## Which of the crystals of space group C2/m has the wanted mean nearest-neighbour distance

Of 13 crystals of space group C2/m, one is sought whose mean nearest-neighbour distance is 2.6970 Å, within 0.0400 Å. Runs use r2SCAN in VASP, one candidate after another.

Below are the candidates and their already known mean atomic mass.

| candidate | mean atomic mass (u) |
|---|---|
| Mg5ZnO6 | 23.6 |
| Hf2SiGe | 114.4 |
| Ge8TeSe7 | 78.8 |
| ZnPb4Te5 | 153.2 |
| Zn2As2O7 | 35.7 |
| AlGa | 48.4 |
| Pb4Te3S | 155.5 |
| Ti2Mo3 | 76.7 |
| SrCaCd4Sb4 | 106.4 |
| NaBiO3 | 56.0 |
| Zr2Ti2NbN5 | 44.1 |
| LaY5Ta2O14 | 53.2 |
| KSb2 | 94.2 |

In earlier results for crystals of space group C2/m, the mean nearest-neighbour distance was mostly larger where the mean atomic mass was higher. This rule, limited to crystals of space group C2/m, informs the selection. For Pb4Te3S, the first candidate, the mean nearest-neighbour distance is 3.1248 Å. Above the target, so the search moves to a lower mean atomic mass. Hf2SiGe, with 114.4 u, gives 2.6955 Å. This is the crystal that was looked for, so the search ends here.